PBE+D3(BJ) calculations in VASP 6.6.1 are used to find the biaxial strain in the (100) plane at which the density of TiWMo2Te2Se6 (Cm) equals 7.69 g/cm³ to within 0.01 g/cm³. Runs are available at -1, -0.5, 0, +0.5 and +1 % and at no other settings.

We begin at +0.5 % and obtain 7.52 g/cm³. The value obtained so far is too low. Since stretching a crystal usually lowers its density, the next run uses 0 %, which gives 7.57 g/cm³. Fitting a straight line through the last two runs, we expect the target near -1.20 %. The closest setting available is -1 %, and there the result is 7.69 g/cm³. With this result inside the tolerance, we stop after three runs.